We want to find, among 12 crystals of space group Cc, a crystal whose mean nearest-neighbour distance is 1.5995 Å, allowing 0.0300 Å. The mean nearest-neighbour distance is calculated for one candidate after another with r2SCAN in the unnamed code.

For every candidate we already have the mean atomic mass, and the table gives it.

| candidate | mean atomic mass (u) |
|---|---|
| ZnBeCdTe3 | 94.9 |
| HfSiN2O | 50.1 |
| Ni2BC | 35.1 |
| MgAg2SnTe3S | 96.7 |
| ScBSO2 | 24.0 |
| In2S3 | 65.2 |
| Sb2TeSeS | 96.4 |
| Ca2MgN2 | 26.5 |
| PdPt3Si4 | 100.5 |
| YPd3I2N2 | 86.2 |
| MgZnTeSe | 74.1 |
| GaCdCuS3 | 57.0 |

Among crystals of space group Cc, a higher mean atomic mass has mostly gone with a larger mean nearest-neighbour distance in earlier results. We use this to decide which candidate to try. For Sb2TeSeS, the first candidate, the mean nearest-neighbour distance is 2.5869 Å. That is too high, so we turn to a crystal with a lower mean atomic mass: Ca2MgN2, whose mean atomic mass is 26.5 u. It gives 2.1845 Å. We are above the target, so we move to a lower mean atomic mass and take ScBSO2 (24.0 u). The result is 1.6079 Å. The search is complete after three runs, since this crystal meets the requirement.